# Finding the strain along [010] under uniaxial stress that gives Ni7PtSi8 (Cm) the wanted volume per atom

The question is at which strain along [010] under uniaxial stress the volume per atom of Ni7PtSi8 (Cm) reaches 12.57 Å³, within 0.01 Å³. I answered it with MACE-MPA-0 calculations in MACE 0.3.16. We can only run at -3, -1.5, 0, +1.5 and +3 %, which means the closest match among those is the best we can report.

At -1.5 %, the first calculation comes out at 12.49 Å³. The value so far is too low. Since stretching a crystal usually gives it more volume, the next setting to try is 0 %, which gave 12.53 Å³.

From the last two runs, a linear estimate gives about +1.5 %. The next run is at +1.5 %, the closest setting available, and it gives 12.57 Å³. Good enough, as it's inside the tolerance, and the search ends there.

Below is the full list of runs, in the same order as they were carried out.

\begin{tabular}{lr}
\hline
strain (\%) & volume per atom (Å³) \\
\hline
-1.5 & 12.49 \\
0 & 12.53 \\
1.5 & 12.57 \\
\hline
\end{tabular}